Calculations with r2SCAN in VASP 6.6.1 are used to find the strain along [100] under uniaxial stress at which Ba2HfPbO6 (P4/mmm) has a minimum direct gap of 0.74 eV, within 0.01 eV. Before these calculations, the structures were relaxed with PBE. Runs are restricted to 0, +1.5, +3 and +4.5 %.

The initial calculation is performed at 0 % and yields 0.85 eV. +3 % was chosen next and gave 0.77 eV. It was selected because the first run, made at an extreme setting, gave a value that was too high, which leaves only the settings on one side.

From a straight line through the two most recent results, the target is expected near +4.1 %. At +4.5 %, the closest available setting, 0.74 eV is obtained. This lies within the tolerance of the target, and the search is stopped here.